Which biaxial strain in the (001) plane yields the wanted band gap for Sc2SiGeO7 (Cm)

Task: find the biaxial strain in the (001) plane at which the band gap of Sc2SiGeO7 (Cm) reaches 4.292 eV, within 0.010 eV. Calculations with PBE in CP2K 2026.2 answer this. Geometries were taken from PBEsol relaxations done before these calculations. The available settings are -3, -1.5, 0, +1.5 and +3 %, and nothing in between can be run.

A first calculation at 0 % returns 4.462 eV.

Above target. A second run at +1.5 % is needed to see the direction, and it gives 4.383 eV.

Drawing a straight line through the last two results puts the target at about +3.2 %. The run at +3 %, the nearest setting, gives 4.295 eV.

With 4.295 eV, the run at +3 % meets the target. This took three runs in all.